### Finding a crystal with a wanted mean nearest-neighbour distance among crystals of three elements

The question was which of 13 crystals of three elements has a mean nearest-neighbour distance of 1.99 Å, within 0.03 Å. The mean nearest-neighbour distance had to be calculated with r2SCAN in the unnamed plane-wave code for one candidate at a time.

Each candidate's mean atomic mass, known in advance, is given below:

| candidate | mean atomic mass (u) |
|---|---|
| Al3GaCo4 (Im-3m) | 48 |
| Y3GaO (Pm-3m) | 70 |
| LaNbO4 (P-4m2) | 49 |
| Al3GaSb4 (R3m) | 80 |
| Be4CdTe5 (I-4m2) | 79 |
| CaZn5O6 (P3m1) | 39 |
| Y3InO6 (R3) | 48 |
| In5AuSe8 (F-43m) | 100 |
| SiGe5N8 (Cc) | 36 |
| Li3InO2 (Cmme) | 28 |
| Zr2AsN (P4/mmm) | 68 |
| RuSiGe (P4/nmm) | 67 |
| TaVS5 (Cmmm) | 56 |

In earlier results for crystals of three elements, the mean atomic masses and mean nearest-neighbour distances mostly rise together, a higher mean atomic mass going with a larger mean nearest-neighbour distance. I used this when choosing among the candidates.

The search began with RuSiGe, which gave 2.42 Å. Since this exceeds the target, I turned to a crystal with a lower mean atomic mass, namely SiGe5N8 (36 u), and obtained 1.79 Å. That is too low, so I took a crystal with a higher mean atomic mass next: LaNbO4, with a mean atomic mass of 49 u. It gave 2.15 Å. On a straight line through the two latest results, the target corresponds to a mean atomic mass of about 43 u. Among the remaining crystals, CaZn5O6 is closest at 39 u. It gave 1.98 Å. The search can stop here, as this crystal matches the target value, 1.99 Å.